For Si2GeO6 (C222), the biaxial strain in the (001) plane is adjusted until the calculated strain normal to the plane lies within 0.2 % of -1.1 %. All runs use r2SCAN in VASP 6.6.1. Only the settings -1.6, -0.8, +0.8 and +1.6 % can be computed.

Starting at +1.6 %, the result is -2.0 %. It is known that a crystal that is stretched in a plane usually gets thinner across it. With the present value too low, the next run uses +0.8 % and gives -1.0 %. The result lies within the tolerance, so the search ends here.